## Nb2C (CdI2 type): maximum zone-centre phonon frequency without LO shift against biaxial strain in the (0001) plane

At which biaxial strain in the (0001) plane does the maximum zone-centre phonon frequency without LO shift of Nb2C (CdI2 type) reach 614 cm⁻¹, to within 1 cm⁻¹? Calculations with r2SCAN in the unnamed code answer this. The choice is restricted to -1, -0.5, 0, +0.5 and +1 %.

At +0.5 %, the first calculation gives 607 cm⁻¹. The value is below the target. With only one run the direction is unclear, so -0.5 % is tried next, giving 621 cm⁻¹. A straight line through the last two runs reaches the target at about 0.00 %. The nearest available setting, 0 %, gives 614 cm⁻¹. The result is within the tolerance. The search is complete after three runs.